At what strain along [100] under uniaxial stress is the Drude plasma energy of Sn (I4_1/amd) 9.198 eV, to within 0.009 eV? We find out with PBEsol calculations in SIESTA 5.4.2. Runs are possible only at -3.6, -2.4, -1.2 and 0 %.

A run at 0 % opens the search with 9.104 eV. The first run uses the setting at one end of the range and gives a value that is too low. Only settings on one side remain, so −2.4 % comes next. It gives 9.222 eV. With the target between the values at −2.4 % and 0 %, the next setting is −1.2 %, between the two. It yields 9.176 eV. −2.4 % and −1.2 % sit next to each other in the list of settings. Their results enclose 9.198 eV, but each misses it by more than the tolerance. The search stops here with −1.2 % as the closest, at 9.176 eV. A straight line between the two points crosses the target near −1.8 %.